This search goes through 9 crystals of space group R-3m to find a density of 6.028 g/cm³, within 0.060 g/cm³. We calculate the density with rVV10 in VASP for one crystal at a time. Each candidate comes with a known mean atomic mass, as listed below:

| candidate | mean atomic mass (u) |
|---|---|
| PbSb2Te2S2 | 110.01 |
| Ga2TeSe2 | 85.00 |
| MgZn3O4 | 35.56 |
| KGaO2 | 35.20 |
| GeTe | 100.11 |
| MgSc2Se4 | 61.44 |
| As2Te3 | 106.53 |
| Bi2Sb2S3 | 108.24 |
| NaGaO2 | 31.18 |

The choice follows a trend from earlier results for crystals of space group R-3m: those with a higher mean atomic mass mostly have a higher density.

We begin with MgSc2Se4 and obtain 3.635 g/cm³. Too low, so we pick a crystal with a higher mean atomic mass, namely PbSb2Te2S2 at 110.01 u. It yields 6.062 g/cm³. So the search ends here, with the crystal it looks for.